The search looks among 11 crystals of space group Pm for one with an effective hole mass of 0.28 mₑ, within 0.06 mₑ. Each candidate is calculated in turn with rev-vdW-DF2 in Quantum ESPRESSO.

Earlier calculations provide the minimum direct gap of all candidates. They are collected in the table below.

| candidate | minimum direct gap (eV) |
|---|---|
| WMo3Se4S4 | 1.083 |
| ZrPtSe2S2 | 0.601 |
| Ge4Te3Se | 0.513 |
| MgCdSn2O4 | 1.240 |
| Ge8Te4Se3S | 0.414 |
| WMo3Te4S4 | 1.044 |
| HfPtSe2S2 | 0.677 |
| WMo3O12 | 2.256 |
| Ge7SnSe6S2 | 0.878 |
| W3MoSe3S5 | 1.311 |
| W4Te7S | 0.731 |

In crystals of space group Pm, the minimum direct gap and the effective hole mass mostly rise together, as earlier results show. Those with a larger minimum direct gap thus tend to have a larger effective hole mass. This guided the search.

The search begins with Ge7SnSe6S2, which gives 0.50 mₑ. The result is too high. The next crystal, W4Te7S, has a smaller minimum direct gap of 0.731 eV. It yields 1.79 mₑ. The result for W4Te7S goes against the rule of thumb. It lies further from the target. Factors other than the minimum direct gap matter as well. The search goes on. Since the last result is too high, Ge8Te4Se3S is chosen next for its smaller minimum direct gap of 0.414 eV. The calculation gives 0.28 mₑ. This is the crystal that was looked for. No further crystals were checked.